Al2Ga3InN6 (P3m1): finding the biaxial strain in the (0001) plane that gives a chosen band gap

This section determines the biaxial strain in the (0001) plane at which Al2Ga3InN6 (P3m1) attains a band gap of 0.983 eV, with a tolerance of 0.006 eV. All runs use WC in SIESTA. Before these calculations, the structures were relaxed with PBE. The available runs are limited to -2.4, -1.2, 0, +1.2 and +2.4 %.

The search starts at −1.2 %, where the value is 0.877 eV.

This is too low. One run does not show which way to go, so a second run follows at 0 %. It gives 0.933 eV.

By a linear estimate, the target lies at about +1.1 %. The closest setting we can use is +1.2 %, which gives 0.968 eV.

The last step went the right way but not far enough. The next run, further on at +2.4 %, gives 0.984 eV.

This lies within the tolerance. The search ends here.

The following table gathers the runs just described. Their order is the order of execution.

\begin{tabular}{lr}
\hline
strain (\%) & band gap (eV) \\
\hline
-1.2 & 0.877 \\
0 & 0.933 \\
1.2 & 0.968 \\
2.4 & 0.984 \\
\hline
\end{tabular}